We want to know at which biaxial strain in the (0001) plane the band gap of WMoTe4 (P-6m2) comes to 0.58 eV, give or take 0.03 eV. The calculations were done with G0W0@LDA in ABINIT. The structures used here come from an earlier relaxation with rev-vdW-DF2, not with the method used for these values. I should say that runs are possible at 0, +1.5, +3 and +4.5 % and at nothing in between.

The first run, at 0 %, gave 1.08 eV. Next comes +3 %, with a result of 0.77 eV. The reason for this choice is that the first run, at an end of the available settings, gave a value that was too high, which leaves only one side open. Going by a straight line through the last two points, the target should be reached near +4.8 %. The nearest available setting, +4.5 %, gave 0.57 eV. That meets the target within the tolerance, so there was no need to go further. In all, the search used three runs.